## Target band gap: a search through crystals that contain iodine

This search covers 11 crystals that contain iodine. It looks for a band gap of 4.29 eV, within 0.10 eV. Each run is an r2SCAN+D4 calculation in the unnamed code for a single candidate.

The table lists the known mean atomic mass of each candidate.

| candidate | structure | mean atomic mass (u) |
|---|---|---|
| NaIO3 | Pnma | 39.58 |
| TlI | CsCl type | 165.64 |
| PbI2 | R-3m | 153.67 |
| LiI | rock salt | 66.92 |
| NiI2 | R-3m | 104.16 |
| NH4I | P4/nmm | 24.16 |
| CsPbI3 | cubic perovskite | 144.16 |
| KI | CsCl type | 83.00 |
| BeI2 | Ibam | 87.60 |
| CsSnI3 | cubic perovskite | 126.46 |
| CdI2 | P3m1 | 122.07 |

Earlier results for crystals that contain iodine show a trend. Those with a higher mean atomic mass mostly have a smaller band gap. This guides the choice of candidates. NiI2 is calculated first. It gives 0.99 eV. The value lies below the target. So the next candidate should have a lower mean atomic mass. NH4I is chosen, at 24.16 u. Its result is 4.23 eV. This crystal matches the target of 4.29 eV. The search is complete after two runs.